**Density of TiCrCN (Cm) as a function of strain along [010] under uniaxial stress**

At what strain along [010] under uniaxial stress does the density of TiCrCN (Cm) come to 5.507 g/cm³, to within 0.006 g/cm³? I looked for it with PBE, run in VASP. The runs are limited to 0, +1.2, +2.4 and +3.6 %.

I started at +1.2 %. That gives 5.581 g/cm³. Right now the value is too high. Since stretching a crystal usually lowers its density, I moved to +3.6 %. The value there is 5.505 g/cm³. That is close enough to the target of 5.507 g/cm³, and I stopped there. An interpolation between the runs places exactly 5.507 g/cm³ near +3.54 %.